To find a minimum optical phonon frequency of 32.0 cm⁻¹, within 4.0 cm⁻¹, among 10 crystals of space group Cm, we evaluate the candidates one at a time with PET-OMat-S in UPET.

The table below collects the bulk modulus of every candidate, taken from earlier calculations.

```
candidate   bulk modulus (GPa)
Y2Sc3InAs6                74.0
ZrNb3C2                  178.3
AlInTlAs3                 49.5
BaMg2Al2                  32.2
MgZnCd2Te4                36.0
YScAlN3                  160.2
In4BSb5                   43.3
AlB4P5                   126.7
SiSnC                    101.7
Ga6AsN5                  129.0
```

For crystals of space group Cm, earlier results link a higher bulk modulus to a higher minimum optical phonon frequency in most cases, and the search relies on this link. First in line is AlInTlAs3, with a calculated minimum optical phonon frequency of 40.7 cm⁻¹. Too high, so we pick a crystal with a lower bulk modulus. The choice is In4BSb5, at 43.3 GPa, which gives 33.3 cm⁻¹. This meets the target of 32.0 cm⁻¹, so this crystal is the one sought.